Using GPAW with GLLB-SC, runs at several settings were made to find the biaxial strain in the (001) plane at which the minimum direct gap of Li3VO4 (Pmn2_1) is 5.986 eV, within 0.006 eV. These calculations start from crystal structures which had been relaxed with PBEsol beforehand. Only the settings -0.75, 0, +0.75 and +1.5 % were available for the runs.

At -0.75 %, the first calculation gives 6.104 eV.

Run one used an end setting and came out too high. That leaves settings on one side only. Next is +0.75 %, which gives 6.037 eV.

From a linear estimate based on the last two runs, the target should be reached at about +1.89 %. Running at the nearest available setting, +1.5 %, gives 5.990 eV.

This is close enough to the target of 5.986 eV, so the search ended after three runs.